Matching a desired phonon-limited resistivity at 300 K within crystals of space group Cmcm

Which of 10 crystals of space group Cmcm has a phonon-limited resistivity at 300 K of 21.06 μΩ cm, within 1.00 μΩ cm? Candidates are calculated one at a time with PBEsol in the unnamed plane-wave code.

Earlier calculations provide the Drude plasma energy for every candidate. The following table collects these values.

| candidate | Drude plasma energy (eV) |
|---|---|
| NiB | 4.956 |
| Cu2Pt | 5.481 |
| Ag2Au | 7.975 |
| TaB | 5.153 |
| VB | 4.173 |
| NbB | 4.918 |
| HfB | 4.940 |
| KSn | 2.510 |
| NbP | 4.556 |
| TiSi2 | 3.396 |

Earlier results for crystals of space group Cmcm show that those with a higher Drude plasma energy mostly have a lower phonon-limited resistivity at 300 K. This guides the choice among the candidates.

1. For NbB, the first candidate, the phonon-limited resistivity at 300 K is 8.95 μΩ cm.
2. This result is too low, so the next candidate should have a lower Drude plasma energy. It is TiSi2, with a Drude plasma energy of 3.396 eV, and gives 15.81 μΩ cm.
3. The value lies below the target. The next choice is KSn, with a lower Drude plasma energy of 2.510 eV. It gives 50.41 μΩ cm.

By the search rule and the results so far, the wanted crystal should have a Drude plasma energy from 2.510 eV to 3.396 eV. Among the untried candidates, none has a Drude plasma energy in this range. The search therefore ends here. The closest result is 15.81 μΩ cm, obtained for TiSi2.